The aim is to identify, among 13 crystals with the rock-salt structure, one whose transverse speed of sound equals 4.708 km/s within 0.060 km/s. Each candidate is calculated separately in UPET 0.3.1 using PET-OMat-S. The mean atomic mass of each candidate is already known and is listed below.

```
candidate  mean atomic mass (u)
CrN                          33
AlAs                         51
TiAs                         61
GeSb                         97
YAs                          82
BaTe                        132
FeSe                         67
ScAs                         60
SrTe                        108
YBi                         149
BaS                          85
BaSe                        108
GeS                          52
```

Among crystals with the rock-salt structure, earlier results indicate that a higher mean atomic mass mostly goes with a lower transverse speed of sound. The choice of candidates follows this trend.

1. The first candidate is TiAs, whose transverse speed of sound comes out as 2.928 km/s.
2. With the value too low, CrN is chosen next for its lower mean atomic mass of 33 u. The calculation returns 4.672 km/s.

With this result inside the tolerance, the crystal sought has been found after two runs.